At what biaxial strain in the (001) plane does the in-plane stress of MgTi2O5 (Cmcm) reach 3.59 GPa, to within 0.70 GPa? This is answered with a series of SevenNet-l3i5 calculations in SevenNet. No intermediate settings are available, as runs are limited to -2, -1, +1 and +2 %.

The search begins with a run at +2 %. The result is 6.39 GPa. At this point the result is too high. It is known that more stretching needs more tensile stress, so the search moves to -1 %, obtaining -3.52 GPa. A linear estimate from the last two results puts the target at roughly +1.2 %, so the next run is at +1 %. It gives 3.30 GPa. This meets the target of 3.59 GPa within the tolerance, which concludes the search.